You wanted to know what share of As replaced by Bi brings the longitudinal speed of sound of LiMgAs (half-Heusler) to 4.294 km/s, give or take 0.100 km/s. I ran PBEsol calculations in VASP to find out. We can run at 0, 25, 50, 75 and 100 %, but not at anything in between or beyond those.

To begin with I did a run at 75 % and got 3.865 km/s. Since the result is below the target and one run says nothing about the direction, I ran a second calculation at 50 %, which came to 4.296 km/s.

That falls within the tolerance, so no further runs were needed. Interpolating between the runs, exactly 4.294 km/s would be reached at about 50.1 %.